**Finding the pressure that gives Zr3Al3C5 (P6_3/mmc) the right lattice parameter a**

The aim here is to find the pressure at which the lattice parameter a of Zr3Al3C5 (P6_3/mmc) reaches 3.337 Å, within 0.002 Å. Calculations with PET-OMat-S in UPET provide the answer. Runs are available at 0, 1.5, 3, 4.5 and 6 GPa and at no other settings.

The first run, at 0 GPa, gives 3.354 Å. So far the result is too high. Physics offers a guide here: pressure usually shortens the lattice parameters. Following that hint, the next run uses 1.5 GPa and yields 3.346 Å.

On a linear estimate, the target lies at about 3.2 GPa. The nearest setting that can be used is 3 GPa, and it gives 3.338 Å. The result sits close enough to the target to count as a hit, and the search finishes after three runs.